Finding the biaxial strain in the (11-20) plane at which the volume per atom of CoCuSbP (P3m1) is 16.799 Å³, within 0.020 Å³, took several RPBE calculations in the unnamed code, which I describe below. Runs are possible only at -1, 0, +1 and +2 %, so that is the set of settings to choose from.

At +1 %, the first calculation came out at 16.631 Å³.

Since the value was too low and stretching a crystal usually gives it more volume, the sensible next step was +2 %. It gave 16.788 Å³.

Since this lies within the tolerance, the search was complete after two runs.